The exercise asked at which share of Sn replaced by Ti the mean nearest-neighbour distance of SnO2 (rutile) reached 1.948 Å, within 0.006 Å. Calculations with r2SCAN in the unnamed plane-wave code were used to answer it. The available settings were 0, 25, 50, 75 and 100 %, and no calculations were made between or beyond them.

A first run was made at 0 %. It gave 2.059 Å. With the first run at the end of the available range and its result too high, every remaining candidate lay on one side. We took 25 % next and obtained 2.002 Å. A straight line through the last two runs reached the target at about 49 %. The nearest available setting was 50 %, which gave 1.970 Å. The linear estimate from the last two runs was about 67 %. The closest setting available was 75 %, and it gave 1.962 Å. The direction was right, though the step was too small. A run at 100 %, further along, gave 1.948 Å. This met the target: at 100 % the result was 1.948 Å.